## Strain along [100] under uniaxial stress as a control parameter for the band gap of GeSnO4 (Pmn2_1)

The aim here is to find the strain along [100] under uniaxial stress at which the band gap of GeSnO4 (Pmn2_1) equals 0.67 eV to within 0.01 eV. The calculations use PBE as implemented in GPAW. Calculations are available only at 0, +0.5, +1 and +1.5 %.

The initial run is made at 0 % and gives 0.75 eV. A value that is too high at the extreme setting of the range leaves only one direction open. The search continued with +0.5 % and obtained 0.71 eV.

A straight line through the previous two results crosses the target at about +1.00 %. Taking the nearest available setting, +1 %, yields 0.67 eV. This satisfies the tolerance around the target 0.67 eV, and the search concludes after three runs.